The question is which of 10 films that contain oxygen has an electron affinity of 4.4 eV, within 0.1 eV. I calculate the electron affinity for one candidate at a time with PBEsol in VASP. For the structures, I used those obtained earlier by relaxation with PBE. Known values of the band gap, from earlier calculations, for each candidate:

| candidate | crystal structure | film | band gap (eV) |
|---|---|---|---|
| YTaO4(010) | P2/c | 11.1 Å | 4.05 |
| SiGeN2O(010) | Cc | 8.5 Å | 2.22 |
| ZrTiO4(001) | P2_1 | 10.3 Å | 2.63 |
| Li6TeO6(10-11) | R-3 | 10.0 Å | 2.72 |
| Sc2O3(0001) | R-3c | 7.2 Å | 4.73 |
| Cu2O(111) | Pn-3m | 12.4 Å | 0.43 |
| ZrHfO4(010) | Pmmn | 5.4 Å | 2.60 |
| Li2PdO2(010) | Immm | 5.7 Å | 0.97 |
| MgZn2O3(110) | Cmc2_1 | 9.7 Å | 1.79 |
| GeO2(001) | P4_2/mnm | 4.4 Å | 0.46 |

In earlier results for films that contain oxygen, the ones with a larger band gap have mostly shown a smaller electron affinity. This guides which candidate I try next.

I start with ZrHfO4(010). Its electron affinity comes out as 2.3 eV.

Since the result falls short of the target, I choose Cu2O(111), with a smaller band gap of 0.43 eV. It yields 4.4 eV.

The result is close enough to 4.4 eV, so this crystal is my answer.